The task is to find, among 8 antimony-doped crystals that contain phosphorus, a crystal whose substitution energy is 3.024 eV within 0.080 eV. We use PET-OMAD-S in UPET and calculate one candidate after the other. The table below lists the distance to the site's neighbours for each candidate, taken from earlier calculations.

```
candidate	crystal structure	defect	mean distance to neighbours (Å)
Nb4As3P	Cm	Sb-doped, cell of 48 atoms	2.69
Al2Ga2AsPN2	P2	Sb-doped, cell of 32 atoms	2.52
TaNbAsP	Imm2	Sb-doped, cell of 36 atoms	2.69
Ta4As3P	C2	Sb-doped, cell of 32 atoms	2.70
MoP	WC type	Sb-doped, cell of 36 atoms	2.59
NiMoP	P-62m	Sb-doped, cell of 27 atoms	2.39
Ga4AsP3	P-43m	Sb-doped, cell of 32 atoms	2.56
In2AsP	P-4m2	Sb-doped, cell of 32 atoms	2.76
```

Earlier results for antimony-doped crystals that contain phosphorus show that those with a larger distance to the site's neighbours mostly have a lower substitution energy. We use this to guide the choice. Our first run is for Sb-doped Ta4As3P, which gives 1.586 eV. The result is below the target. We therefore pick a crystal with a smaller distance to the site's neighbours, Sb-doped Al2Ga2AsPN2 (2.52 Å), and get 1.848 eV. The value is too low, so we choose Sb-doped NiMoP, which has a smaller distance to the site's neighbours of 2.39 Å. The calculation gives 2.981 eV. This is within the tolerance, so this crystal is the one we were looking for.